Target band gap of Na8Ti3SnO12 (C2): search over pressure

Which pressure gives Na8Ti3SnO12 (C2) a band gap of 3.55 eV, within 0.01 eV? This is determined with r2SCAN+D3(BJ) in the unnamed code. Geometries come from a prior relaxation with PBEsol. Runs are possible only at the following settings: 0, 2, 4 and 8 GPa.

The first run, at 0 GPa, gives 3.49 eV. The result of the first run, made at an end of the range, is too low. Only settings on one side are left, and 4 GPa comes next, giving 3.60 eV. A linear estimate through the last two results gives about 2.2 GPa. Nearest available is 2 GPa: 3.55 eV. That is close enough to the target, so the search stops here.